### Band gap across crystals that contain aluminium: looking for a match to the target

The goal here is to find, among 8 crystals that contain aluminium, one with a band gap of 3.652 eV, within 0.100 eV. Candidates were calculated one after another with PBE0 in PySCF. The crystal structures were relaxed beforehand with PBE+D3(BJ), a different method from the one used for the values here. The table below gives the mean atomic mass of each candidate, which is known beforehand.

| candidate | mean atomic mass (u) |
|---|---|
| LiAlBr4 (P-4m2) | 58.9 |
| Al2Se2BrCl (Pmm2) | 54.5 |
| LiAlCl4 (P-4m2) | 29.3 |
| LiAlI4 (P-4m2) | 90.3 |
| AlBN2 (P-6m2) | 16.5 |
| AlCl3 (C2/m) | 33.3 |
| AlBAs2 (P-6m2) | 46.9 |
| AlB3N4 (P-6m2) | 14.4 |

Within crystals that contain aluminium, the mean atomic mass and the band gap have mostly moved in opposite directions in earlier results: a higher mean atomic mass, a smaller band gap. That helps decide where to look.

The first candidate is AlBAs2, whose band gap comes out at 0.000 eV. Too low, so we looked for a lower mean atomic mass. The choice is AlB3N4, whose mean atomic mass is 14.4 u, and the result is 4.385 eV. The last two results, joined by a straight line, suggest a mean atomic mass of about 19.8 u. The nearest candidate still available is AlBN2 at 16.5 u. It gives 4.228 eV. Too high, so we looked for a higher mean atomic mass. The choice is LiAlCl4, whose mean atomic mass is 29.3 u, and the result is 3.703 eV. That matches the target of 3.652 eV, and the search ends with this crystal.